Which number of layers gives TaTe2 (P6_3/mmc) a work function of 4.975 eV, within 0.008 eV? Runs with PBE+D3(BJ) in GPAW 26.7.0 settle it. The available settings are 1, 2, 3 and 5 layers, and no others.

At 5 layers, the first result is 5.022 eV.

Since the first run, at an extreme setting, came out too high, the search can only move in one direction. 2 layers is next and yields 4.973 eV.

The result is close enough to 4.975 eV, and the search ends here.